Which of 8 films with (110) faces that contain indium has a surface energy of 0.262 J/m², within 0.030 J/m²? You calculate the surface energy for one candidate at a time with PET-OMat-S in UPET.

Previous calculations supply the mean nearest-neighbour distance of all candidates, listed below.

\begin{tabular}{lrrr}
\hline
candidate & crystal structure & film & mean nearest-neighbour distance (Å) \\
\hline
La2GaIn(110) & P4/mmm & 8.0 Å & 3.27 \\
InN(110) & zinc blende & 3.6 Å & 2.07 \\
InSb(110) & zinc blende & 9.2 Å & 2.86 \\
Sc3InN4(110) & P4/mmm & 6.8 Å & 2.22 \\
ScInN2(110) & P4/mmm & 11.5 Å & 2.26 \\
In(110) & bcc & 13.5 Å & 3.28 \\
LuInCu2(110) & Heusler & 6.8 Å & 2.77 \\
InNi(110) & CsCl type & 8.8 Å & 2.67 \\
\hline
\end{tabular}

The choice follows a trend from earlier results for films with (110) faces that contain indium. Where the mean nearest-neighbour distance is larger, the surface energy is mostly lower. The first candidate is LuInCu2(110), and its surface energy comes out as 1.165 J/m². That is too high, so the next candidate has a larger mean nearest-neighbour distance: In(110), with 3.28 Å. It gives 0.267 J/m². The value is close enough to 0.262 J/m², so this crystal is the answer.